A crystal with the wanted ionisation energy among films with (110) faces

You want to know which of 16 films with (110) faces comes to an ionisation energy of 5.5 eV, give or take 0.2 eV. I work through them one at a time with PBE in CP2K 2026.2. These values use structures that I first relax with PBEsol.

From earlier calculations, the candidates have the following values of band gap.

| candidate | crystal structure | film | band gap (eV) |
|---|---|---|---|
| TiPtGe(110) | half-Heusler | 12.5 Å | 0.16 |
| LiAsSe2(110) | C2/m | 5.4 Å | 0.43 |
| In2Si2O7(110) | C2/m | 10.4 Å | 2.36 |
| CdTe(110) | zinc blende | 9.2 Å | 1.65 |
| In5As3P2(110) | – | 11 Å, P at the surface | 0.68 |
| Sc2AlGaN4(110) | P4/mmm | 6.5 Å | 0.30 |
| NaI(110) | rock salt | 11.3 Å | 3.19 |
| AlN(110) | zinc blende | 7.7 Å | 2.29 |
| SiGe(110) | zinc blende | 9.8 Å, H-capped | 1.21 |
| Pb4TeSe2S(110) | P4mm | 15.4 Å | 0.38 |
| GeSnO4(110) | I4_1md | 4.6 Å | 2.00 |
| NaCl(110) | rock salt | 11.9 Å | 4.32 |
| YSc4N5(110) | I4/m | 15.3 Å | 0.29 |
| GaAgTe2(110) | I-42d | 8.9 Å | 1.25 |
| Rb2NiF6(110) | Fm-3m | 5.9 Å | 1.90 |
| MgO(110) | – | 10 Å, Mg at the surface | 2.03 |

For films with (110) faces, earlier results show the band gap and the ionisation energy mostly rising together. I use this to pick the next candidate. First comes MgO(110). Its ionisation energy is 4.8 eV. Too low, so I move to a larger band gap. In2Si2O7(110) has 2.36 eV and comes out at 7.3 eV. Since the result lies above the target, I pick AlN(110), whose band gap is smaller at 2.29 eV. It gives 5.5 eV. This lies within the tolerance, so the search ends with this crystal after three runs.